Among 13 crystals of two elements, one is sought whose longitudinal speed of sound equals 5.77 km/s within 0.10 km/s. The candidates are calculated one after the other with PET-OMat-S in UPET. The values of volume per atom from earlier calculations are collected in the following table.

| candidate | structure | volume per atom (Å³) |
|---|---|---|
| CoAg3 | Cu3Au type | 16.40 |
| Gd2O3 | P-4m2 | 16.61 |
| HfO2 | P2_1/c | 11.67 |
| AgAu4 | R-3m | 17.90 |
| SbO | Pm-3m | 16.95 |
| AlNi | CsCl type | 12.02 |
| Co3Ni2 | P-3m1 | 10.79 |
| CoMo3 | P4/mmm | 14.65 |
| ScAl3 | Cu3Au type | 17.29 |
| CoCu2 | C2/m | 11.49 |
| GeSn | NiAs type | 25.37 |
| CoCu | NiAs type | 11.32 |
| MgAu | CsCl type | 18.04 |

Among crystals of two elements, the longitudinal speed of sound has in earlier results mostly fallen as the volume per atom rises, and the search is guided accordingly.

The first candidate is AlNi, whose longitudinal speed of sound comes out as 6.57 km/s.

Since the value is too high, a candidate with a larger volume per atom is chosen, namely CoMo3 (14.65 Å³). The calculation gives 5.77 km/s.

This lies within the tolerance, and the crystal is accordingly the one sought.